The aim here is to find the biaxial strain in its plane at which InTe (single layer) has a mean nearest-neighbour distance of 2.8471 Å, within 0.0010 Å. The calculations use PW91 in GPAW 26.7.0. Runs exist for -1, 0, +1 and +2 % and for no other settings.

The first run, at 0 %, gives 2.8400 Å.

So far the result is too low. We know that stretching a crystal usually moves its atoms apart, so the search moves to +1 %. That run gives 2.8472 Å. With 2.8472 Å at +1 %, the target of 2.8471 Å is met after two runs.